### Screening crystals that contain lanthanum for a target Young's modulus

The question was which of 12 crystals that contain lanthanum had a Young's modulus of 119.4 GPa, within 4.0 GPa. The Young's modulus was calculated for one candidate at a time with PET-OMat-S in UPET 0.3.1. For each candidate, the volume per atom from earlier calculations is collected in the table below.

| candidate | volume per atom (Å³) |
|---|---|
| La3AlGe (Pm-3m) | 37.53 |
| LaGa3Rh (I4mm) | 20.21 |
| La4Ga2N5 (C2/m) | 17.96 |
| LaAg2 (P6/mmm) | 24.91 |
| La2MoO6 (P-31m) | 14.88 |
| La2FeCoO6 (Fm-3m) | 11.58 |
| LaBiS3 (P3m1) | 26.54 |
| LaFe2SbO6 (R3) | 12.75 |
| LaZn2AlAs (P4/nmm) | 20.74 |
| LaZnSi (P6_3/mmc) | 22.60 |
| La2Ga3In9 (Cm) | 26.19 |
| LaCeFe2Ge2 (P4mm) | 20.15 |

Among crystals that contain lanthanum, earlier results had shown that a larger volume per atom was mostly accompanied by a lower Young's modulus. I used this to choose the next candidate. The first candidate was La2MoO6, whose Young's modulus came out as 113.4 GPa. To bring the value up, the search moved to a smaller volume per atom: LaFe2SbO6, with 12.75 Å³, gave 119.7 GPa. With this result the crystal being looked for had been found, after two runs.